### Finding the strain along [001] under uniaxial stress that gives LiF (rock salt) its target minimum direct gap

At which strain along [001] under uniaxial stress does the minimum direct gap of LiF (rock salt) come to 10.02 eV, within 0.01 eV? We answer this with r2SCAN runs in GPAW. The setup allows runs at -1, -0.5, 0, +0.5 and +1 % and at no other settings.

We start at 0 % and get 10.06 eV. That is too high, and one run does not show which way to go. A second run at −1 % gives 10.09 eV.

A straight line through the last two runs reaches the target at about +1.33 %. The nearest available setting is +1 %, and it gives 9.99 eV. From the last two runs a straight line gives roughly +0.40 %. We take +0.5 % as the nearest setting. Result: 10.02 eV. We stop at +0.5 %, where the value of 10.02 eV meets the target. The search uses four runs.

All runs so far appear here in order:

```
strain (%),minimum direct gap (eV)
0,10.06
-1,10.09
1,9.99
0.5,10.02
```